This search concerns GeSn (zinc blende) and its lattice parameter a. The target is 6.18 Å, with a tolerance of 0.01 Å. The setting to vary is the pressure, and the runs use PBE in SIESTA 5.4.2. Calculations are available only at 0, 1.5, 3, 4.5 and 6 GPa.

The first run is at 4.5 GPa. It gives 6.08 Å.

At this point the value is too low. The relevant fact is that pressure usually shortens the lattice parameters. This points to 3 GPa as the next setting. The run gives 6.13 Å.

The last two runs define a straight line. That line meets the target at about 1.5 GPa. The next run is at the nearest available setting, 1.5 GPa, and gives 6.19 Å.

This is within the tolerance of the target. The search stops here.